**Finding a target lattice parameter a within crystals with the cubic perovskite structure that contain oxygen**

Using PBEsol in VASP 6.6.1, we calculate the lattice parameter a of 17 crystals with the cubic perovskite structure that contain oxygen one by one until a value of 4.23 Å, within 0.02 Å, is found. The following table gives the mean atomic mass, which is known for all candidates.

| candidate | mean atomic mass (u) |
|---|---|
| AlGaO3 | 29 |
| HfGeO3 | 60 |
| YCrO3 | 38 |
| LaLuO3 | 72 |
| CsMoO3 | 55 |
| LiNbO3 | 30 |
| NdFeO3 | 50 |
| LaGaO3 | 51 |
| LaAlO3 | 43 |
| GdTiO3 | 51 |
| LuGaO3 | 59 |
| NdCrO3 | 49 |
| SrPbO3 | 69 |
| CdTiO3 | 42 |
| CaHfO3 | 53 |
| LaFeO3 | 49 |
| NdMnO3 | 49 |

Earlier results for crystals with the cubic perovskite structure that contain oxygen show a tendency for the lattice parameter a to be larger when the mean atomic mass is higher. This is used to guide the selection.

The search begins with LaFeO3. Its lattice parameter a is 3.81 Å. This is too low, so a crystal with a higher mean atomic mass comes next: SrPbO3, whose mean atomic mass is 69 u. It gives 4.23 Å. With this result, the crystal sought has been found, after two runs in total.